Screening crystals that contain silicon for a target mean nearest-neighbour distance

Among 11 crystals that contain silicon, we look for one with a mean nearest-neighbour distance within 0.030 Å of 2.332 Å. Calculations with PET-OMat-S in UPET 0.3.1 are run for one candidate at a time.

The following table gives the known mean atomic mass for each candidate.

\begin{tabular}{lr}
\hline
candidate & mean atomic mass (u) \\
\hline
Hf3Ti4NbSi8 (Pmm2) & 65 \\
CdCuAgSiTe4 (I-4) & 103 \\
Si5Ge2C3 (Imm2) & 32 \\
VReSi4 (C2/m) & 58 \\
CoNi2Si6 (P-3m1) & 38 \\
Nb2SiC (R-3m) & 56 \\
SiGe4 (C2/m) & 64 \\
ZnInSiN3 (Cc) & 42 \\
NaSi2 (P4\_132) & 26 \\
SiGe5N8 (Cc) & 36 \\
ZrSi3Ge3C (Pmm2) & 51 \\
\hline
\end{tabular}

In crystals that contain silicon, as earlier results show, the mean nearest-neighbour distance is mostly larger where the mean atomic mass is higher. This points to which candidate to take. The search starts with ZrSi3Ge3C, which gives 2.201 Å. The result is below the target. We therefore turn to a crystal with a higher mean atomic mass, namely VReSi4 (58 u), and obtain 2.545 Å. From a straight line through the two latest results, we expect the target near a mean atomic mass of 54 u. The nearest remaining candidate is Nb2SiC, with 56 u, which gives 2.340 Å. Its value matches the target of 2.332 Å within the tolerance, and the search stops after three runs.